### Search for a specified minimum direct gap in crystals that contain gallium

Using rev-vdW-DF2 in VASP, we calculate the minimum direct gap of 10 crystals that contain gallium one by one until a value of 1.70 eV, within 0.08 eV, is found. The volume per atom of each candidate is known from earlier calculations and is listed below.

```
candidate     structure  volume per atom (Å³)
GaB2PN2              Cm                 12.91
GaInS3           Cmc2_1                 22.53
MgGa2H8           P-3m1                 12.52
GaBN2              C2/m                 11.43
AlGa2BN4          P-6m2                 14.18
Ga2PBr              R3m                 26.59
Ga2AsBr             R3m                 28.27
GaBP2             P-6m2                 20.44
GaInN2             Pmmn                 13.18
Ga3In3Te2Se4         Cm                 29.63
```

Among crystals that contain gallium, a larger volume per atom mostly goes with a smaller minimum direct gap, according to earlier results. The search uses this trend.

Ga3In3Te2Se4 is calculated first and gives a minimum direct gap of 0.27 eV.

To raise the result, we select GaInS3, with a smaller volume per atom of 22.53 Å³. Its value is 1.65 eV.

This matches the target of 1.70 eV, so the search ends with this crystal.